### A target density of states near the Fermi level among crystals of space group P4/mmm

I wanted one of 14 crystals of space group P4/mmm with a density of states near the Fermi level of 0.266 states/eV per atom, within 0.030 states/eV per atom. The candidates were calculated one by one with r2SCAN in Quantum ESPRESSO 7.5. Before these calculations, the structures had been relaxed with PBEsol, which is another method.

Known mean atomic mass for all candidates:

| candidate | mean atomic mass (u) |
|---|---|
| TaCo6W | 89.8 |
| Al2CoAg | 55.2 |
| HfNbCN | 74.4 |
| NiIrSi4 | 60.5 |
| AgMo3 | 98.9 |
| MnFe6Pt | 73.1 |
| Fe2NiPt | 91.4 |
| TaMo3 | 117.2 |
| Al2CoCu | 44.1 |
| HfMoN2 | 75.6 |
| ZrMoC2 | 52.8 |
| Ba2TaVO6 | 60.3 |
| Mn2NiPt | 90.9 |
| NbRu | 97.0 |

What helps here is that, in earlier results for crystals of space group P4/mmm, a higher mean atomic mass has mostly come with a higher density of states near the Fermi level. So the mean atomic mass can guide which one to check. The first candidate is AgMo3, and its density of states near the Fermi level comes out at 0.887 states/eV per atom. That's above the target. Next is Al2CoAg, whose mean atomic mass is lower at 55.2 u, and it gives 0.224 states/eV per atom. Going by a straight line through the last two results, the target sits at roughly 58.0 u in mean atomic mass. Next is Ba2TaVO6 (60.3 u), the closest match left, at 0.239 states/eV per atom. This one meets the target of 0.266 states/eV per atom, so the search ends here after three runs.